Which of 9 films that contain tellurium has an ionisation energy of 5.37 eV, within 0.04 eV? To answer this, PBEsol+D3(BJ) calculations in GPAW were run for one candidate at a time. All structures were taken from prior relaxations with r2SCAN.

Values of band gap for all candidates were available from earlier calculations and are tabulated below.

| candidate | crystal structure | film | band gap (eV) |
|---|---|---|---|
| MgHg2Te2S(11-20) | P3m1 | 6.7 Å | 1.109 |
| Mg2Zn4Te3S3(010) | Cm | 6.2 Å | 2.396 |
| Cd2TeSe(100) | P4/nmm | 8.3 Å | 0.907 |
| Zn2TeSe(11-20) | P3m1 | 6.3 Å | 2.106 |
| Cd3Te2Se(010) | Imm2 | 6.7 Å | 1.532 |
| Ag4TeSe(010) | Pc | 8.7 Å | 0.575 |
| ZnHgTeSe(11-20) | P3m1 | 12.9 Å | 0.692 |
| B2Te5(100) | I4/m | 11.5 Å | 0.546 |
| MgTe(110) | rock salt | 12.5 Å | 0.588 |

For films that contain tellurium, earlier results indicated that the ionisation energy was mostly higher when the band gap was larger. Candidates were picked on that basis.

Candidate 1, Zn2TeSe(11-20), gave an ionisation energy of 5.69 eV. Too high. A smaller band gap was sought, and Cd3Te2Se(010), at 1.532 eV, gave 5.45 eV. The result lay above the target. The next candidate, MgHg2Te2S(11-20), had a smaller band gap (1.109 eV) and gave 5.37 eV. With this result inside the tolerance, the crystal was identified and no further candidates were examined. The search used three runs.